The question is which isotropic strain gives Sb2Te3 (tetradymite) a shortest interatomic distance of 2.937 Å, with a tolerance of 0.003 Å. Runs with r2SCAN+rVV10 in the unnamed code settle it. Our calculations admit no settings other than -4.25, -1.98, -1.37 and 0 %.

We start the search at 0 %, which gives 3.001 Å. So far the value is too high. Given that stretching the lattice lengthens the bonds, the search turns to -1.98 %, where the calculation yields 2.973 Å. The last two runs, joined by a straight line, point to roughly -4.53 %. We choose -4.25 %, the nearest available setting, and find 2.939 Å. This lies within the tolerance, and the search ends after three runs.